This section searches 11 crystals of three elements for a maximum zone-centre phonon frequency without LO shift of 942 cm⁻¹, with a tolerance of 20 cm⁻¹. We compute the maximum zone-centre phonon frequency without LO shift of one candidate after another with GFN1-xTB in tblite.

The starting point is the bulk modulus of each candidate, which earlier calculations supply as follows.

| candidate | structure | bulk modulus (GPa) |
|---|---|---|
| Al5As3P2 | R3m | 68 |
| ZrW3Se8 | P-6m2 | 52 |
| B5P3N2 | Imm2 | 220 |
| ZrSi5N8 | F-43m | 215 |
| Si5PbN8 | I-4 | 179 |
| B2PN | Pmn2_1 | 230 |
| Al2In3P5 | I-4m2 | 70 |
| AlGa2P3 | Imm2 | 69 |
| Ti7MoN8 | P2/m | 193 |
| Si2PbN4 | P2_1/m | 104 |
| Si5SnC6 | C2 | 195 |

Within crystals of three elements, a crystal with a higher bulk modulus mostly also has a higher maximum zone-centre phonon frequency without LO shift, according to earlier results. The choice of the next candidate rests on this.

We take Ti7MoN8 first and obtain a maximum zone-centre phonon frequency without LO shift of 439 cm⁻¹. Since the result falls short of the target, the next candidate has a higher bulk modulus. We take B2PN (230 GPa) and find 962 cm⁻¹. Here the result agrees with the target of 942 cm⁻¹, which identifies this crystal as the one sought.